Pressure required for a given volume per atom of Y2PF3 (Cmmm)

The aim is to find the pressure at which Y2PF3 (Cmmm) has a volume per atom of 22.11 Å³, within 0.09 Å³. The volume per atom is calculated with PBEsol in SIESTA. Runs are possible only at the following settings: 0, 2, 4 and 6 GPa.

The first run, at 0 GPa, gives 23.45 Å³.
4 GPa is chosen next because the value so far is too high and pressure lowers the volume per atom. It gives 22.13 Å³.
This meets the target of 22.11 Å³: at 4 GPa the value is 22.13 Å³. The search took two runs.